The task is to find, among 10 crystals of space group Cc, a crystal with a minimum direct gap of 2.63 eV to within 0.08 eV. Each candidate is calculated in turn with PBE in VASP. The calculations start from structures that had already been relaxed with PBEsol. The following table collects the mean atomic mass, which is known in advance for all candidates.

```
candidate  mean atomic mass (u)
Si3Ge3N8                  29.59
Ga2Se3                    75.27
LiAgSe3C                  60.62
GaCuSeS                   61.08
SnCO4                     32.45
AlInO3                    37.96
ZnSiS3                    37.93
GaInS3                    56.14
Ge2PNO                    41.25
SiGe                      50.36
```

Among crystals of space group Cc, a higher mean atomic mass has mostly gone with a smaller minimum direct gap in earlier results, which helped direct the search.

The first candidate is SiGe, whose minimum direct gap comes out as 0.63 eV.

The result is below the target, so Si3Ge3N8, with a lower mean atomic mass of 29.59 u, is calculated next and gives 3.57 eV.

The straight line through the last two points reaches the target at a mean atomic mass near 36.23 u, and ZnSiS3, whose mean atomic mass of 37.93 u is closest among those left, yields 2.60 eV.

That places it within the tolerance, and the search concludes after three runs.